At which biaxial strain in the (0001) plane the volume per atom of ZnAu4 (R-3m) comes to 17.194 Å³, within 0.030 Å³, is settled here by calculations with PBE in VASP 6.6.1. Only the settings -2.4, -1.2, 0, +1.2 and +2.4 % were available for the runs.

Starting at 0 %, the calculation gives 17.358 Å³. It is known that stretching a crystal usually gives it more volume. With the present value too high, the next run therefore uses -2.4 %, which yields 16.976 Å³.

Linear estimation from the last two runs gives about -1.0 %. Of the available settings, -1.2 % lies nearest, and it yields 17.174 Å³. The search is complete after three runs, since -1.2 % gives 17.174 Å³, which meets the target.